Which of the 10 crystals with the cubic perovskite structure has a minimum direct gap of 3.65 eV, within 0.08 eV, is found by calculating candidates in turn with revPBE in FLEUR. The crystal structures had been relaxed with PBEsol beforehand.

Known in advance for every candidate: the mean atomic mass.

```
candidate,mean atomic mass (u)
KTaO3,53.6
BaSnO3,60.8
SrZrO3,45.4
SnPbO3,74.8
BaZrO3,55.3
RbZnF3,41.6
PbTiO3,60.6
CsPbBr3,116.0
HfPbO3,86.7
PbZrO3,69.3
```

In earlier results for crystals with the cubic perovskite structure, the mean atomic mass and the minimum direct gap mostly move in opposite directions: a higher mean atomic mass, a smaller minimum direct gap. This trend guides the search among the candidates.

For BaZrO3, the first candidate, the calculated minimum direct gap is 3.47 eV.

Since the value is below the target, we move to a lower mean atomic mass and take KTaO3, whose mean atomic mass is 53.6 u. The result is 2.86 eV.

Contrary to the rule of thumb, KTaO3 lies further from the target. Hence the mean atomic mass does not decide alone, and the search goes on. Since the value is below the target, we move to a lower mean atomic mass and take RbZnF3, whose mean atomic mass is 41.6 u. The result is 5.44 eV.

A line through the last two points meets the target at a mean atomic mass of about 49.9 u. SrZrO3, with 45.4 u, lies closest and yields 3.69 eV.

With 3.69 eV, SrZrO3 fulfils the condition after four runs.